# Share of W replaced by Re as a means of setting the density of states near the Fermi level of NbVW2 (P2/m)

We determine the share of W replaced by Re at which the density of states near the Fermi level of NbVW2 (P2/m) reaches 0.69 states/eV per atom to within 0.01 states/eV per atom, using r2SCAN+SOC calculations performed with the unnamed plane-wave code. Prior to these calculations, all structures had been relaxed using PBE. The available runs are restricted to settings of 0, 6.25, 12.5 and 25 %.

The search starts at 6.25 % and returns 0.71 states/eV per atom. Because the value is too high and one run alone does not reveal which way to proceed, a second calculation at 12.5 % is carried out. It returns 0.69 states/eV per atom. This falls within the tolerance, and the search is accordingly concluded.